**Selecting among crystals that contain silver by formation energy**

Among 11 crystals that contain silver, one is sought whose formation energy is -0.2051 eV/atom, within 0.0400 eV/atom. Each candidate is calculated in turn, using PBEsol in GPAW.

Below, the volume per atom of each candidate is given. All values stem from earlier calculations.

| candidate | structure | volume per atom (Å³) |
|---|---|---|
| Li3AgCl4 | R-3m | 17.419 |
| NaAgBr2 | R-3m | 24.461 |
| Hf4ZnAl4Ga2Ag | P-1 | 16.794 |
| MgAg2 | Cmcm | 17.223 |
| Li4AlCu2Ag | R-3m | 13.723 |
| CeMg4Ag2Pt | R-3m | 20.442 |
| ZnAg2GeS4 | I-4 | 20.911 |
| Li4InAgPb2 | R-3m | 18.761 |
| AgAu2Sn | R3m | 18.704 |
| AlAg3 | Fm-3m | 16.290 |
| LiAl2AgTe4 | I-4 | 29.627 |

Earlier work on crystals that contain silver gives a rule. A larger volume per atom mostly means a lower formation energy. The search follows this rule.

1. The first calculation is for AgAu2Sn. Its formation energy is -0.0612 eV/atom.
2. Since this is too high, CeMg4Ag2Pt is chosen next. Its volume per atom, 20.442 Å³, is larger. It gives -0.2226 eV/atom.

This crystal is the one sought. The search took two runs.